At which biaxial strain in the (001) plane does the minimum direct gap of Be3CdO4 (Pm) come to 1.593 eV? The tolerance is 0.010 eV. To answer this, I ran vdW-DF-cx calculations in SIESTA. The atomic positions and cells were relaxed with PBEsol beforehand. The set of possible settings is -1.5, 0, +1.5 and +3 %, and no others can be run.

I started at 0 %. This gives 1.691 eV. This is too high. One result is not enough to tell which way to change the setting. I therefore tried +3 %, which gives 1.848 eV. A linear estimate from the last two runs puts the target near −1.9 %. The closest setting I can use is −1.5 %. The result there is 1.588 eV. The result matches 1.593 eV within the tolerance. So the search stops after three runs.

All runs are collected in the following table. They appear in the order in which they were done.

```
strain (%)  minimum direct gap (eV)
0                             1.691
3                             1.848
−1.5                          1.588
```